# Picking one crystal from crystals that contain iridium by its degree of spin polarisation near the Fermi level

Goal: find which of 12 crystals that contain iridium has a degree of spin polarisation near the Fermi level of 13.63 %, within 1.00 %. The degree of spin polarisation near the Fermi level is calculated for one candidate at a time with PBE in CP2K.

The mean atomic mass is already known for every candidate and is listed below.

```
candidate              mean atomic mass (u)
MnIr3N (Pm-3m)                          129
MgMn2Ir (Ama2)                           82
Zr2VIr3Si3 (Amm2)                        99
MnIr (P4/mmm)                           124
Ag3Ir (Pnnm)                            129
Mn3Al3IrSn (P-6m2)                       70
Ba2CaIrO6 (Fm-3m)                        60
MnIrSb (half-Heusler)                   123
FeNiIr2 (P4/mmm)                        125
Al5Co2Ir3 (C2/m)                         83
Sr2ZrIrO6 (P4/mmm)                       55
Ni2AuIr (Pmmm)                          127
```

Earlier results for crystals that contain iridium show that those with a higher mean atomic mass mostly have a lower degree of spin polarisation near the Fermi level. This guides the choice.

The first candidate is Ba2CaIrO6. Its degree of spin polarisation near the Fermi level comes out as 27.10 %. Since the value is too high, Al5Co2Ir3 is tried next for its higher mean atomic mass of 83 u. It gives 54.89 %. The result for Al5Co2Ir3 moved away from the target, against the rule of thumb, so the mean atomic mass is not all that counts. The search goes on. Since the value is too high, MnIr3N is tried next for its higher mean atomic mass of 129 u. It gives 2.92 %. Following a straight line through the last two results, a mean atomic mass of about 120 u should fit. MnIrSb, with 123 u, is the nearest remaining and gives 26.71 %. That is too high, so the next candidate should have a higher mean atomic mass: Ni2AuIr, with 127 u, which gives 5.26 %. That is below the target, so the next candidate should have a lower mean atomic mass: MnIr, whose mean atomic mass is 124 u. It gives 13.66 %. That matches the target of 13.63 % within the tolerance. Search done after six runs.